# Finding the biaxial strain in the (0001) plane that gives WMoSe2S2 (P3m1) the wanted mean nearest-neighbour distance

The aim was to find the biaxial strain in the (0001) plane at which WMoSe2S2 (P3m1) has a mean nearest-neighbour distance of 2.437 Å, to within 0.001 Å, using PET-OMat-S+D3(BJ) calculations in UPET. The available runs are restricted to -3.6, -2.4, -1.2 and 0 %, and intermediate settings were not computed.

We started at 0 %, which gives 2.458 Å. Given that stretching a crystal usually moves its atoms apart, a value that is too high points toward -1.2 %, and the run there gave 2.450 Å. By a linear estimate from the last two results the target lies near -3.2 %, so the next run was at -3.6 %, the closest available, giving 2.437 Å. The result falls within the tolerance, so no further runs are needed. In total the search took three runs.